Worked solution: a target band gap among crystals of three elements

The task is to pick from 9 crystals of three elements one whose band gap is 2.08 eV, to within 0.05 eV. I run rSCAN calculations in VASP for one candidate after another. Before these calculations, I relaxed the crystal structures with PBE+D3(BJ).

The mean atomic mass of each candidate is already known and listed below.

```
candidate  structure  mean atomic mass (u)
Mo2Se3S         P3m1                  76.8
WSeS           P-3m1                  98.3
Mo4Se7S           Cm                  80.7
Ga4Se3S         P3m1                  68.5
PtSeS          P-3m1                 102.0
NbSbF8          Cmmm                  36.7
Mo2SeS3         P3m1                  61.2
PdTeSe          P3m1                 104.3
PtTeSe          P3m1                 133.9
```

In earlier results for crystals of three elements, the band gap is mostly smaller when the mean atomic mass is higher. This tells me which candidate to try.

The first candidate is PdTeSe. Its band gap is 0.00 eV.

The result is below the target. Next I try NbSbF8, whose mean atomic mass is lower (36.7 u), and obtain 2.07 eV.

That matches the target of 2.08 eV within the tolerance, so I stop here.